At which thickness of a film with (11-20) faces does the work function of TiMoN2 (P-6m2) reach 4.085 eV, within 0.003 eV? Calculations with PBEsol in Quantum ESPRESSO answer this. Only the settings 4.3, 5.7, 7.1 and 8.5 Å are available for calculation.

A first calculation at 8.5 Å yields 4.091 eV. The search starts at an extreme setting, and the value there is too high. That leaves only one direction to go. Setting 7.1 Å comes next and yields 4.084 eV. This one is within the tolerance, and the search finishes.